Locating a crystal with a chosen Fermi velocity among crystals that contain bismuth

Among 10 crystals that contain bismuth, we seek one whose Fermi velocity equals 5.699 ×10⁵ m/s within 0.200 ×10⁵ m/s. The Fermi velocity is computed with PBEsol in SIESTA, for a single candidate per run. The following table gives, for each candidate, the mean nearest-neighbour distance as found in earlier calculations.

| candidate | structure | mean nearest-neighbour distance (Å) |
|---|---|---|
| PdBi | NiAs type | 2.8294 |
| MgSiBi2 | P3m1 | 2.7193 |
| InBi | P4/nmm | 3.1269 |
| ZnSnBiP | Pmm2 | 2.5383 |
| NiCuAgBi | F-43m | 2.7826 |
| PdBi | CsCl type | 3.0037 |
| CsBi | P4/mmm | 3.5448 |
| BiS | rock salt | 2.9514 |
| GaBiAsP | Pmm2 | 2.5200 |
| NiCu2Bi | Heusler | 2.6892 |

For crystals that contain bismuth, earlier results indicate that the Fermi velocity is mostly higher when the mean nearest-neighbour distance is larger. The next candidate is chosen with this in mind.

For InBi, the first candidate, the Fermi velocity is 6.647 ×10⁵ m/s. Since we are above the target, we move to a smaller mean nearest-neighbour distance. PdBi (CsCl type), at 3.0037 Å, gives 10.514 ×10⁵ m/s. Against expectation, the value for PdBi (CsCl type) moved away from the target. We keep in mind that the mean nearest-neighbour distance is only a rough guide and carry on. Since we are above the target, we move to a smaller mean nearest-neighbour distance. GaBiAsP, at 2.5200 Å, gives 5.226 ×10⁵ m/s. The last two results, on a straight line, point to a mean nearest-neighbour distance of roughly 2.5633 Å. Among those left, ZnSnBiP is closest (2.5383 Å). Result: 4.099 ×10⁵ m/s. ZnSnBiP does not follow the rule of thumb: its result lies further from the target. This shows that the mean nearest-neighbour distance is not all that matters. The search continues. Since we are below the target, we move to a larger mean nearest-neighbour distance. NiCuAgBi, at 2.7826 Å, gives 5.876 ×10⁵ m/s. This crystal is therefore the one we were looking for, and the search ends after five runs.